Finding the biaxial strain in the (0001) plane at which BAs (P6_3/mmc) reaches a set in-plane stress

The task is to find the biaxial strain in the (0001) plane at which BAs (P6_3/mmc) has an in-plane stress of −8.37 GPa, within 1.00 GPa. The runs use LDA in GPAW. Only the following settings are available: -3, -1.5, +1.5 and +3 %.

At +3 %, the first run gives 12.25 GPa.
Next step: −1.5 %, chosen because the value is too high and more stretching needs more tensile stress. This run gives −7.85 GPa.
Here the result meets the target of −8.37 GPa within the tolerance, and the search is finished.